Which of 11 crystals of space group R3 has a minimum optical phonon frequency of 30.0 cm⁻¹, within 4.0 cm⁻¹? We calculate the minimum optical phonon frequency one candidate at a time with MACE-MPA-0 in MACE 0.3.16.

Previous calculations supply the bulk modulus for all candidates. We list them here.

| candidate | bulk modulus (GPa) |
|---|---|
| Ni4Si3Ge | 174.35 |
| CsNiP3O9 | 44.85 |
| LuSc3O6 | 163.58 |
| AlGa5N6 | 158.55 |
| HfNiBi2O6 | 109.57 |
| Co8Si7Ge | 245.05 |
| NaHf2BiO6 | 120.08 |
| Li2ZrWO6 | 111.27 |
| ZnPbBi2O6 | 78.70 |
| Ga5SbAs4P2 | 55.18 |
| Na2NbBiO6 | 66.95 |

We choose candidates using a trend from earlier results for crystals of space group R3: where the bulk modulus is higher, the minimum optical phonon frequency is mostly higher.

1. We begin with LuSc3O6 and obtain a minimum optical phonon frequency of 152.8 cm⁻¹.
2. This is too high, so we move to a crystal with a lower bulk modulus: CsNiP3O9, with 44.85 GPa. It gives 30.1 cm⁻¹.

That makes this crystal the one we want, and we stop here.